Using PBEsol in VASP, I searched for the share of Ta replaced by Nb at which Ta2O5 (Cmmm) has a band gap of 1.884 eV, with a tolerance of 0.030 eV. Because the available runs cover just 0, 25, 50, 75 and 100 %, the question can only be answered to the resolution of these settings.

I started at 75 %, which gives 1.599 eV. This is too low, and one run does not show which way to go, so a second run was made at 25 %. It gives 1.881 eV. Since this is within the tolerance, the search stopped at this point, having taken two runs.